This section determines the pressure that brings the lattice parameter c of Ti4Ni4Si3Ge (Pm) to 6.90 Å, to within 0.01 Å, using MACE-MPA-0 as implemented in MACE 0.3.16. Calculations are available only at the settings 0, 4, 8, 12 and 16 GPa.

The initial run is made at 8 GPa and gives 6.94 Å. It is established that pressure usually shortens the lattice parameters. Since the value so far is too high, the search moved to 16 GPa, where the calculation gave 6.85 Å. The last two results, joined by a straight line, point to about 11.6 GPa. Since the nearest available setting is 12 GPa, the next run is made there. It gives 6.90 Å. This meets the target of 6.90 Å within the tolerance, and the search concludes after three runs.